The goal is to find, among 11 films that contain arsenic, a crystal whose surface energy is 0.40 J/m² to within 0.02 J/m². The surface energy was computed with PBE in VASP, candidate by candidate. The table below lists the mean nearest-neighbour distance of each candidate, as known from earlier calculations.

| candidate | crystal structure | film | mean nearest-neighbour distance (Å) |
|---|---|---|---|
| Al2AsP(11-20) | R3m | 4.0 Å | 2.348 |
| NaAlAsI(110) | Fmmm | 14.7 Å | 2.687 |
| Al2SbAs(100) | P-4m2 | 6.4 Å | 2.563 |
| In3SbAs2(100) | Imm2 | 8.9 Å | 2.697 |
| YZnAsO(100) | P4/nmm | 5.9 Å | 2.313 |
| Ca4AsPI2(010) | C2/m | 4.4 Å | 2.837 |
| AlNiPtAs(100) | Pmn2_1 | 5.6 Å | 2.404 |
| AlGa2AsP2(11-20) | P3m1 | 7.9 Å | 2.374 |
| AlGaInAs3(010) | Cm | 4.2 Å | 2.463 |
| CdSiAs2(110) | I-42d | 4.2 Å | 2.388 |
| Al4Sb2AsP(11-20) | R3m | 4.2 Å | 2.467 |

Earlier results for films that contain arsenic show that a larger mean nearest-neighbour distance mostly goes with a lower surface energy, so that's a useful guide for picking the next candidate.

The first calculation is for Al2SbAs(100). It gives 0.63 J/m². That's above the target. Next is In3SbAs2(100), whose mean nearest-neighbour distance is larger at 2.697 Å, and it gives 0.39 J/m². This crystal fits 0.40 J/m², which means the search is over after two runs.